The minimum direct gap of InS (R-3m) depends on the number of layers. Target: 1.552 eV, tolerance 0.040 eV. Each run is an r2SCAN+D3(BJ) calculation in the unnamed code. Runs are possible at 1, 2, 3 and 4 layers only.

Run 1 at 4 layers gives 1.435 eV. Too low on the first run, which used an end setting. The remaining settings all lie on one side. Next: 2 layers. Result: 1.768 eV.

Bracket: 2 layers to 4 layers. Next setting inside the bracket: 3 layers. Result: 1.549 eV. That meets the target of 1.552 eV within the tolerance. No further runs are needed.